Screening of crystals of space group Imm2 that contain nitrogen for a target band gap

Which of 10 crystals of space group Imm2 that contain nitrogen has a band gap of 1.506 eV, within 0.080 eV? The band gap is calculated with rev-vdW-DF2 in Quantum ESPRESSO, one candidate at a time.

The candidates are listed below together with their known mean atomic mass.

| candidate | mean atomic mass (u) |
|---|---|
| AlB3AsN3 | 22.0 |
| InB7N8 | 18.9 |
| AlB7N8 | 13.4 |
| B4P3N | 18.8 |
| AlB3PN3 | 16.6 |
| AlB3N4 | 14.4 |
| GaB3N4 | 19.8 |
| AlB3SbN3 | 27.9 |
| InB3N4 | 25.4 |
| B4PN3 | 14.5 |

Among crystals of space group Imm2 that contain nitrogen, those with a higher mean atomic mass have mostly been found to have a smaller band gap. The choice is guided accordingly.

For AlB3SbN3, the first candidate, a band gap of 0.735 eV is calculated. Too low a value calls for a lower mean atomic mass, and AlB3AsN3, with 22.0 u, is calculated next, yielding 1.044 eV. The value falls short of the target. Next, GaB3N4 is chosen for its lower mean atomic mass (19.8 u), and 1.460 eV is obtained. The search is ended here, since this crystal is the one sought. It was found after three runs.